Search over biaxial strain in the (111) plane for a chosen minimum direct gap of Li2S (antifluorite)

I want to know at which biaxial strain in the (111) plane the minimum direct gap of Li2S (antifluorite) reaches 4.32 eV, within 0.01 eV. I answer this with AM05 calculations in ABINIT 10.8.3. The available runs cover -2.4, -1.2, 0, +1.2 and +2.4 % and nothing in between.

I start at 0 % and get 4.25 eV.
The value is too low. With a single run I cannot tell the direction, so I make a second run at +2.4 %, which gives 3.98 eV.
The value moved the wrong way, so the next run is at −1.2 %, on the opposite side: 4.32 eV.
That is close enough, so no further runs were needed.

Each run discussed in this entry appears in the following table, in the order it was made.

| strain (%) | minimum direct gap (eV) |
|---|---|
| 0 | 4.25 |
| 2.4 | 3.98 |
| −1.2 | 4.32 |